Strain normal to the plane of NiTe2 (CdI2 type) as a function of biaxial strain in the (10-10) plane

A target strain normal to the plane of -0.78 %, with a tolerance of 0.10 %, is set for NiTe2 (CdI2 type). The required biaxial strain in the (10-10) plane is located by calculations with LDA in SIESTA 5.4.2. Runs are restricted to -1.5, -0.75, +0.75 and +1.5 %.

A first run is made at +1.5 % and gives -1.14 %. Because a crystal that is stretched in a plane usually gets thinner across it, and the value so far is too low, the search was moved to -0.75 %. A value of 0.56 % was found. A straight-line estimate through the last two points gives about +1.02 %. The nearest available setting is +0.75 %, and it yields -0.56 %. The search ends without a setting being found. The results for +0.75 % and +1.5 %, which are neighbours among the available settings, enclose -0.78 %, yet both lie outside the tolerance. +0.75 % comes closest, at -0.56 %. By linear interpolation, -0.78 % would be reached at about +1.03 %.